The pressure at which the lattice parameter c of Mo2Te3Se (P3m1) reaches 13.778 Å, within 0.030 Å, is determined from calculations with rev-vdW-DF2 in VASP. The settings accessible to the calculations are restricted to 0, 1, 2 and 4 GPa.

The search is started at 1 GPa, which yields 13.587 Å. The last value was found to be too low. This points to the side of 0 GPa, because pressure usually shortens the lattice parameters, and a value of 13.793 Å was obtained with that setting. The result therefore agrees with the target of 13.778 Å within the tolerance, so no further runs were made. In total, two runs were required.